At what biaxial strain in the (0001) plane does the band gap of Si7GeC8 (R3m) reach 1.335 eV, to within 0.008 eV? In this example we answer that question with PBE calculations in the unnamed code. Only the following settings are available for the runs: -0.8, 0, +0.8 and +1.6 %.

At 0 %, the first run comes out at 1.392 eV. Since the result is too high and one point tells us nothing about the direction, we add a run at +1.6 %. This gives 1.481 eV. If we draw a straight line through the last two results, it meets the target at roughly -1.02 %. We therefore run at -0.8 %, the closest available setting, and get 1.331 eV. That falls within the tolerance, and the search is complete.

To sum up, the following table gathers the runs described so far, listed in the order in which they were done.

```json
[
  {"strain (%)": 0, "band gap (eV)": 1.392},
  {"strain (%)": 1.6, "band gap (eV)": 1.481},
  {"strain (%)": -0.8, "band gap (eV)": 1.331}
]
```